Here we look for the thickness of a film with (110) faces at which the band gap of HgTe (zinc blende) equals 0.676 eV, within 0.050 eV, based on PBE calculations in CP2K 2026.2. The crystal structures were relaxed with PBEsol before these calculations. Runs are available only at the following settings: 4.6, 6.9, 9.2 and 11.5 Å.

A first run at 6.9 Å yields 0.811 eV. Since the result lies above the target and one run says nothing about the trend, a second run is made at 11.5 Å. It yields 0.436 eV.

The target sits between what 6.9 Å and 11.5 Å give, so the run at 9.2 Å comes next and yields 0.665 eV. That falls within the tolerance, which completes the search in three runs.